A search among crystals that contain zirconium for a chosen maximum zone-centre phonon frequency without LO shift

Here the question is which of 13 crystals that contain zirconium reaches a maximum zone-centre phonon frequency without LO shift of 330.9 cm⁻¹, give or take 20.0 cm⁻¹. The maximum zone-centre phonon frequency without LO shift is computed for one candidate at a time, with MACE-MPA-0 in MACE.

For each candidate, the mean nearest-neighbour distance is available from earlier calculations:

| candidate | structure | mean nearest-neighbour distance (Å) |
|---|---|---|
| ZrZn2Al | P4/mmm | 2.87 |
| Ba4MgZr5O15 | Cmmm | 2.24 |
| ZrTe | NiAs type | 2.91 |
| Mg2ZrSiO6 | R3 | 1.90 |
| KZr2BiO6 | C2/m | 2.12 |
| ZrTaCu | I4mm | 2.79 |
| CaZrIn2O6 | R32 | 2.09 |
| ZrHf5C6 | C2/m | 2.32 |
| Sc2ZrO5 | Cmc2_1 | 2.06 |
| Zr2AlRh4Sb | R-3m | 2.66 |
| ZrHfTi2Si4 | Pm | 2.52 |
| BaSrZr2O6 | Fm-3m | 2.29 |
| ZrSiO4 | Cmmm | 1.86 |

Among crystals that contain zirconium, a larger mean nearest-neighbour distance has mostly gone with a lower maximum zone-centre phonon frequency without LO shift in earlier results. This guides which candidate to try next.

We start with BaSrZr2O6, which gives 779.7 cm⁻¹.

Because the last result is too high, the next choice is ZrTe, a crystal with a larger mean nearest-neighbour distance (2.91 Å). It gives 201.8 cm⁻¹.

A linear estimate from the last two results places the target near a mean nearest-neighbour distance of 2.77 Å. The nearest remaining candidate is ZrTaCu (2.79 Å), which yields 157.1 cm⁻¹.

ZrTaCu does not follow the rule of thumb, since its result lies further from the target. So the mean nearest-neighbour distance is not all that counts, and the search continues. Since the result is below the target, the next candidate should have a smaller mean nearest-neighbour distance. We choose ZrHfTi2Si4 (2.52 Å), which gives 383.7 cm⁻¹.

From a straight line through the two most recent results, the target corresponds to a mean nearest-neighbour distance of about 2.58 Å. The closest remaining crystal is Zr2AlRh4Sb (2.66 Å), with a result of 338.2 cm⁻¹.

This crystal meets the target within the tolerance, and no further candidates need to be checked.